Finding a target effective hole mass among crystals of space group P3m1

We calculate the effective hole mass of 13 crystals of space group P3m1 one by one with GLLB-SC in GPAW 26.7.0 until one lands within 0.030 mₑ of 0.261 mₑ. Before these runs, PBE relaxes each crystal structure. We already know the minimum direct gap of each candidate from earlier calculations, listed here.

| candidate | minimum direct gap (eV) |
|---|---|
| Zn3CdS4 | 2.8 |
| Zn3TeSeS | 0.8 |
| Zn3HgS4 | 1.8 |
| GaBP2 | 1.4 |
| MgZn5O6 | 2.6 |
| MgZnCdS3 | 3.1 |
| ZrSi5C6 | 1.6 |
| Zn7HgS8 | 2.8 |
| CdPbS2 | 3.1 |
| ZnPbSeS | 2.2 |
| Al6SbAs5 | 1.5 |
| GaInN2 | 0.9 |
| ScAl4BN6 | 5.0 |

Earlier results show a trend within crystals of space group P3m1. A larger minimum direct gap mostly comes with a larger effective hole mass, which points to the next candidate.

First, Al6SbAs5 yields 0.308 mₑ.

Too high. The next choice is GaBP2, with a smaller minimum direct gap of 1.4 eV, and it returns 0.332 mₑ.

The value for GaBP2 goes the wrong way despite its minimum direct gap. The rule of thumb has limits, and the search carries on. To bring the value down, we pick a crystal with a smaller minimum direct gap, GaInN2 at 0.9 eV. It gives 0.234 mₑ.

That result matches the target within the tolerance, and this crystal is the one the search looks for.